## Tuning the volume per atom of SnSeS (Cm) by biaxial strain in the (100) plane

Target: a volume per atom of 23.504 Å³ (within 0.060 Å³) for SnSeS (Cm). The biaxial strain in the (100) plane is varied and each setting is calculated with PBE+D3(BJ) in VASP. Calculations are available only at -2.4, -1.2, 0, +1.2 and +2.4 %.

The first run, at 0 %, gives 24.144 Å³. The current result is too high, and stretching a crystal usually gives it more volume. The search therefore moves to −2.4 %. This gives 23.521 Å³. This satisfies the tolerance. No more settings are tried.